The question is which of 9 chlorine-doped crystals that contain sulfur has a substitution energy of 0.59 eV, within 0.05 eV. The substitution energy is calculated for one candidate at a time with MACE-MPA-0+D3(BJ) in MACE.

Earlier calculations provide distance to the site's neighbours for all candidates, as summarised below.

```
candidate   crystal structure                                                              defect  mean distance to neighbours (Å)
CuBS2                   I-42d                                          Cl-doped, cell of 32 atoms                            2.149
SbSBr                    Pnma                                          Cl-doped, cell of 24 atoms                            2.787
W4SeS7                   P3m1                                          Cl-doped, cell of 48 atoms                            2.487
HfS2                CdI2 type  Cl-doped, −3% biaxial strain in the (0001) plane, cell of 27 atoms                            2.618
Al2SeS                    R3m                                          Cl-doped, cell of 32 atoms                            2.495
Pt2Sn3S10                C2/m                                          Cl-doped, cell of 45 atoms                            2.737
Al4TeSe2S                P3m1                                          Cl-doped, cell of 32 atoms                            2.510
GaIn3Se2S2               P3m1                                          Cl-doped, cell of 32 atoms                            2.568
WMoS4                   P-6m2                                          Cl-doped, cell of 24 atoms                            2.487
```

Previous results on chlorine-doped crystals that contain sulfur were used as a guide. For these, a larger distance to the site's neighbours has mostly been accompanied by a lower substitution energy.

1. Cl-doped Al4TeSe2S was calculated first and gives -0.08 eV.
2. This is too low, so a crystal with a smaller distance to the site's neighbours is taken next: Cl-doped CuBS2, with a distance to the site's neighbours of 2.149 Å. It gives 0.66 eV.
3. The value is too high. A candidate with a larger distance to the site's neighbours, Cl-doped W4SeS7 at 2.487 Å, was calculated next and yields 0.59 eV.

This is therefore the crystal that was being looked for, with the target of 0.59 eV met within tolerance.